At which biaxial strain in the (001) plane does Ti2N (I4_1/amd) have a volume per atom of 12.87 Å³, within 0.03 Å³? To be answered by PBE calculations in VASP. Runs are available only at -1.6, -0.8, 0, +0.8 and +1.6 %.

The first calculation, at +1.6 %, gives 13.01 Å³. 0 % was chosen next because stretching a crystal usually gives it more volume and the value so far is too high. It gives 12.73 Å³. Estimate by straight line: +0.80 %. Next run at +0.8 %: 12.87 Å³. This is within the tolerance around the target of 12.87 Å³, so the search ends here after three runs.